Calculations with HSEsol in the unnamed plane-wave code, one candidate at a time, are used to find which of 8 crystals of the CdI2 type has a band gap of 0.91 eV, within 0.06 eV. The structures were not relaxed with the same method: that step was done earlier with r2SCAN+D3(BJ). The following table gives the known mean atomic mass of each candidate.

| candidate | mean atomic mass (u) |
|---|---|
| HfTe2 | 145 |
| NiO2 | 30 |
| PdTe2 | 121 |
| PdSe2 | 88 |
| HfSe2 | 112 |
| NiSe2 | 72 |
| ZrSe2 | 83 |
| ZrS2 | 52 |

For crystals of the CdI2 type, earlier results suggest that the band gap tends to be smaller when the mean atomic mass is higher. We let this guide the search.

1. Starting with NiO2, we find a band gap of 2.52 eV.
2. The result is above the target. The next candidate should have a higher mean atomic mass, so we take ZrSe2 (83 u) and obtain 0.88 eV.

That matches the target of 0.91 eV, and the search is complete.